**Adjusting strain along [001] under uniaxial stress to reach a chosen uniaxial stress in Ni3Cu3Sn2 (Pm)**

This search looks for the strain along [001] under uniaxial stress at which Ni3Cu3Sn2 (Pm) reaches a uniaxial stress of -1.140 GPa, within 0.200 GPa. I ran the calculations with MACE-MPA-0 in MACE 0.3.16. I can only run calculations at the following settings: -1.5, -0.75, +0.75 and +1.5 %.

The first run, at -1.5 %, gave -2.203 GPa. The last value was too low. Because more stretching needs more tensile stress, I chose +0.75 % for the next run, and it gave 0.892 GPa.

From a straight line through the last two runs I expected the target near -0.73 %. The run at -0.75 %, the nearest setting, gave -1.027 GPa. The result lies within the tolerance of the target, so no further runs are needed.